Picking one of the crystals that contain aluminium by its effective electron mass

Out of 9 crystals that contain aluminium, which has an effective electron mass of 0.277 mₑ, within 0.010 mₑ? I computed candidates one after another with AM05 in VASP 6.6.1.

Each candidate's minimum direct gap, from earlier calculations:

| candidate | structure | minimum direct gap (eV) |
|---|---|---|
| AlIn2N3 | P3m1 | 0.38 |
| AlPb2SbO6 | P4/mmm | 1.06 |
| LaYAl2O6 | Imm2 | 4.15 |
| ScAl2GaN4 | P4/mmm | 0.67 |
| TaAlGe2O6 | Fm-3m | 2.03 |
| ScAlIn2N4 | Cm | 1.51 |
| Al3GaOs2 | C2 | 0.95 |
| YAl2InN4 | Cm | 2.01 |
| Al4GaBN6 | P3m1 | 3.59 |

Among crystals that contain aluminium, those with a larger minimum direct gap have mostly had a larger effective electron mass in earlier results. That guides which candidate to try.

1. Starting with Al4GaBN6: 0.324 mₑ.
2. Above the target. A smaller minimum direct gap is tried with TaAlGe2O6 (2.03 eV), which gives 0.276 mₑ.

That is the one, so no further candidates need to be checked.